Finding the strain along [1-100] under uniaxial stress that gives B6O (R-3m) the wanted uniaxial stress

At which strain along [1-100] under uniaxial stress does the uniaxial stress of B6O (R-3m) reach -4.3 GPa, within 0.9 GPa? To answer this, we ran PBEsol calculations in VASP 6.6.1. We only have calculations at -1.6, -0.8, +0.8 and +1.6 %, so those are the settings to choose from.

Starting at -1.6 %, we get -9.0 GPa. So far the result is too low. We know that more stretching needs more tensile stress, so the search moves to -0.8 %. That run gives -4.5 GPa. This lands within the tolerance around the target of -4.3 GPa, so no further runs are needed.